Search for the biaxial strain in the (001) plane at which AlGaCu2Te4 (I-4) reaches a given mean nearest-neighbour distance

Task: find the biaxial strain in the (001) plane at which the mean nearest-neighbour distance of AlGaCu2Te4 (I-4) reaches 2.5682 Å, within 0.0007 Å. Each run calculates the mean nearest-neighbour distance with PBEsol in VASP. Each run must use one of the following settings: -0.5, 0, +0.5 and +1 %.

At −0.5 %, the first calculation gives 2.5668 Å. So far the value is too low. Given that stretching a crystal usually moves its atoms apart, +0.5 % is run next and produces 2.5743 Å. The target is bracketed by −0.5 % and +0.5 %. A run at 0 %, in between, gives 2.5705 Å. Neither of the neighbouring settings −0.5 % and 0 % gives a result within the tolerance, although 2.5682 Å lies between their results. The nearer result is that of −0.5 %, 2.5668 Å. The target would be reached at about −0.31 % on a straight line between them.

The table below lists all runs described above, in the order in which they were made.

| strain (%) | mean nearest-neighbour distance (Å) |
|---|---|
| −0.5 | 2.5668 |
| 0.5 | 2.5743 |
| 0 | 2.5705 |